The task is to determine the pressure that brings the mean nearest-neighbour distance of TlGe2AsN4 (I-4) to 2.0030 Å ± 0.0009 Å, by calculations with LDA in SIESTA. Calculations are available only at 0, 2, 4 and 8 GPa.

The first run, at 8 GPa, gives 1.9848 Å.

The value so far is too low. Since pressure usually brings the atoms closer together, the next setting is 4 GPa. It gives 1.9913 Å.

The direction was right and the step too short. At 2 GPa, further on, the value is 1.9967 Å.

A straight line through the last two runs reaches the target at about -0.3 GPa. The nearest available setting is 0 GPa, which gives 2.0035 Å.

With the target at 2.0030 Å, the result falls within the tolerance. The search therefore stops.